### Screening crystals that contain sulfur by their minimum direct gap

Which of 14 crystals that contain sulfur has a minimum direct gap of 1.23 eV, within 0.08 eV? To find out, the minimum direct gap is calculated for one candidate at a time with LAK in VASP. The structures used here were not relaxed with the same method but had been relaxed beforehand with PBEsol.

Below, the candidates are listed together with their mean atomic mass, which is already known.

<table>
<tr><th>candidate</th><th>structure</th><th>mean atomic mass (u)</th></tr>
<tr><td>ScCuS2</td><td>P3m1</td><td>43.16</td></tr>
<tr><td>CdHg3S4</td><td>P3m1</td><td>105.30</td></tr>
<tr><td>WS3</td><td>P4/ncc</td><td>70.00</td></tr>
<tr><td>Cd5Te2SeS2</td><td>R3m</td><td>96.03</td></tr>
<tr><td>Au3PS4</td><td>Pmn2_1</td><td>93.77</td></tr>
<tr><td>MgCd2S3</td><td>Pmn2_1</td><td>57.55</td></tr>
<tr><td>Zn4Se3S</td><td>R3m</td><td>66.31</td></tr>
<tr><td>ZnS</td><td>zinc blende</td><td>48.72</td></tr>
<tr><td>Hf2Se3S</td><td>C2</td><td>104.33</td></tr>
<tr><td>Cd4TeSe2S</td><td>Pm</td><td>95.91</td></tr>
<tr><td>Zn4HgSe2S3</td><td>R3m</td><td>71.62</td></tr>
<tr><td>ScAgS2</td><td>R3m</td><td>54.24</td></tr>
<tr><td>ZnCd5SeS5</td><td>P3m1</td><td>72.23</td></tr>
<tr><td>SrSnS2</td><td>Pmm2</td><td>67.61</td></tr>
</table>

Earlier results for crystals that contain sulfur show that those with a higher mean atomic mass mostly have a smaller minimum direct gap. This trend guides the choice of which candidate to try next. Taking Zn4Se3S first, we obtain 2.45 eV. That result is too high, so a crystal with a higher mean atomic mass comes next: Cd4TeSe2S, whose mean atomic mass is 95.91 u. It gives 1.19 eV. This is within the tolerance around the target of 1.23 eV, so the crystal sought has been found.